Problem: at which share of Ba replaced by Cs does the Young's modulus of Ba (bcc) reach 15.33 GPa, within 0.70 GPa? I answer this with PBEsol calculations in VASP 6.6.1. The settings available to me are 0, 25, 75 and 100 %, and nothing in between.

Starting at 25 %, I get 6.85 GPa. This is too low, and one run does not tell me which way to go, so I try 0 %. It gives 15.44 GPa. The result lies within the tolerance, and I end the search. I estimate by interpolation between the runs that exactly 15.33 GPa corresponds to about 0.3 %.